With r2SCAN in the unnamed code, the density of 10 crystals with the half-Heusler structure is calculated in turn to find one within 0.2 g/cm³ of 4.5 g/cm³.

The candidates and their known mean atomic mass are as follows:

```
candidate,mean atomic mass (u)
LaPdSn,121.3
InCuAg,95.4
HoNiSb,115.1
ZrCoSb,90.6
RbAgSe,90.8
ZrNiGe,74.2
NiPdSi,64.4
ZrCoAs,75.0
ZrCoBi,119.7
YHF,36.3
```

For crystals with the half-Heusler structure, earlier results link a higher mean atomic mass to a higher density in most cases, which guides the choice of candidate.

The first result, for ZrNiGe, is 7.4 g/cm³.

This is above the target. A candidate with a lower mean atomic mass should help, and YHF has one, at 36.3 u. Its result is 4.6 g/cm³.

This crystal is the one looked for, found after two runs.